The aim is to find the biaxial strain in the (0001) plane at which Mg3Hg2SeS4 (R3m) reaches a band gap of 0.539 eV, to within 0.008 eV. We use PW91 calculations, run in SIESTA. We can only run the calculation at -2, -1, 0, +1 and +2 %.

At +2 %, the first run gives 0.581 eV. A first run at the outermost setting gave a value that was too high. The only way to go from there is toward the other end, so we tried +1 % next and got 0.554 eV. A linear estimate based on the last two runs gives about +0.4 %. The closest available choice is 0 %, which yields 0.515 eV. The target of 0.539 eV lies between the results for 0 % and +1 %, which are neighbouring settings, but neither is within the tolerance. The closer one is +1 %, with 0.554 eV. A straight line between the two results reaches the target at about +0.6 %.

Here is a summary of all the runs above, listed in the order we ran them.

| strain (%) | band gap (eV) |
|---|---|
| 2 | 0.581 |
| 1 | 0.554 |
| 0 | 0.515 |